The question is at which biaxial strain in the (001) plane the volume per atom of CsPd2F5 (Imma) reaches 17.643 Å³, within 0.020 Å³. I answered it with PET-MAD-S 1.6 calculations in UPET 0.3.1. Only the following settings are available for the runs: 0, +0.75, +1.5 and +2.25 %.

Starting at +2.25 %, the run gives 17.751 Å³. The value so far is too high. Since stretching a crystal usually gives it more volume, the next setting to try is +0.75 %, and that gives 17.524 Å³. From the last two results, a straight line hits the target at roughly +1.54 %. The nearest setting, +1.5 %, gives 17.637 Å³. That is within the tolerance, so the search stops here.